Calculations with PBE in GPAW determine the biaxial strain in the (001) plane at which the minimum direct gap of Si2GeN4 (Imma) comes to 1.86 eV, within 0.01 eV. The choice of setting is restricted to -2.4, -1.6, -0.8 and 0 %.

At −1.6 %, the first result is 1.92 eV. This is too high, and one run does not show which way to go, so a second run follows at −0.8 %. It gives 1.89 eV. A straight line through the last two runs reaches the target at about 0.00 %. The nearest available setting, 0 %, gives 1.86 eV. The result is within the tolerance, so the search stops here, after three runs.